**Setting the mean nearest-neighbour distance of Ti (fcc) through control of thickness of a film with (111) faces**

Calculations with PET-OMat-S in UPET serve to establish the thickness of a film with (111) faces at which Ti (fcc) attains a mean nearest-neighbour distance of 2.852 Å, within 0.005 Å. The available runs are restricted to the settings 4.7, 9.5, 14.2 and 19 Å.

The initial run is made at 4.7 Å and gives 2.716 Å.

Because the initial run was made at the extreme setting and its value was too low, the search could continue in one direction only. At 14.2 Å the value is 2.841 Å.

The direction of the last step was correct, but the target was not reached. Continuing to 19 Å gives 2.854 Å.

The result agrees with the target of 2.852 Å within the tolerance, so no further run is needed.